At which share of Ge replaced by C does the lattice parameter a of Ge (diamond) come to 5.807 Å, to within 0.100 Å? This is answered here by PET-OMat-S calculations using UPET. No settings other than 0, 12.5, 50 and 100 % are available for runs.

The initial run is carried out at 12.5 % and gives 5.474 Å.

The value is below the target, and the direction of change is not yet known, so 50 % is tried next. It gives 4.603 Å.

Moving this way led away from the target, so the next run is made at 0 %, yielding 5.768 Å.

Agreement with the target within the tolerance is reached, and the search is closed, three runs having been made.